At which biaxial strain in the (10-10) plane does the mean nearest-neighbour distance of HfSiO4 (P-6m2) reach 1.6934 Å, within 0.0008 Å? This is answered with PBEsol calculations in the unnamed code. The accessible settings are limited to -2, -1, 0, +1 and +2 %, and no intermediate values can be run.

At +1 %, the first run gives 1.7013 Å. So far the result is too high, and stretching a crystal usually moves its atoms apart. This points to −1 % as the next setting, which yields 1.6940 Å. This meets the target of 1.6934 Å within the tolerance, and no further runs are needed after two runs.